Adjusting the strain along [001] under uniaxial stress to set the mean nearest-neighbour distance of Nb2O5 (C2/m)

The aim was to find the strain along [001] under uniaxial stress that brings the mean nearest-neighbour distance of Nb2O5 (C2/m) to 1.861 Å, within a tolerance of 0.001 Å, on the basis of r2SCAN calculations carried out in VASP. Runs can be carried out only at -1.2, 0, +1.2 and +2.4 %, with no intermediate settings.

At +2.4 %, the initial run returns 1.850 Å. With the first run placed at one end of the range of settings and its result too low, all remaining candidates lie on a single side. Among them, +1.2 % comes next, and it gives 1.853 Å. The linear estimate based on the last two runs is about -2.0 %, and the closest setting that can be used, -1.2 %, gives 1.861 Å. This value is within the tolerance, so the search ends after three runs.